We calculate the maximum zone-centre phonon frequency without LO shift of 12 crystals of space group Fm-3m one by one with PET-MAD-S 1.6+D3(BJ) in UPET 0.3.1 until one reaches 443.6 cm⁻¹ within 30.0 cm⁻¹. The candidates and their mean nearest-neighbour distances, known from earlier calculations, appear in the table.

| candidate | mean nearest-neighbour distance (Å) |
|---|---|
| Cs2GeH6 | 1.999 |
| Cs2GeF6 | 2.112 |
| Rb2TaNbS6 | 2.624 |
| Cs2PdF6 | 2.199 |
| Cs2SiF6 | 2.023 |
| Cs2TaNbS6 | 2.642 |
| Ba2SnPbO6 | 2.244 |
| Cs2PdBr6 | 2.772 |
| K2TaNbS6 | 2.612 |
| Cs2PdI6 | 2.987 |
| Cs2PdCl6 | 2.616 |
| V2CdO6 | 1.932 |

For crystals of space group Fm-3m, earlier results show that the maximum zone-centre phonon frequency without LO shift mostly falls as the mean nearest-neighbour distance rises, with a larger mean nearest-neighbour distance giving a lower maximum zone-centre phonon frequency without LO shift. This steers the search.

1. Our first calculation, for Cs2SiF6, yields a maximum zone-centre phonon frequency without LO shift of 723.6 cm⁻¹.
2. We are above the target and move to a larger mean nearest-neighbour distance: Ba2SnPbO6, at 2.244 Å, yields 730.9 cm⁻¹.
3. For Ba2SnPbO6, the value moves the wrong way despite its mean nearest-neighbour distance. So mean nearest-neighbour distance is not the only factor, and the search continues. To bring the value down, we take K2TaNbS6, a crystal with a larger mean nearest-neighbour distance of 2.612 Å. The result is 477.9 cm⁻¹.
4. By linear estimate from the last two results, the target lies near a mean nearest-neighbour distance of 2.662 Å. The closest remaining candidate, Cs2TaNbS6 at 2.642 Å, gives 446.1 cm⁻¹.

The result identifies this crystal as the one sought, which completes the search.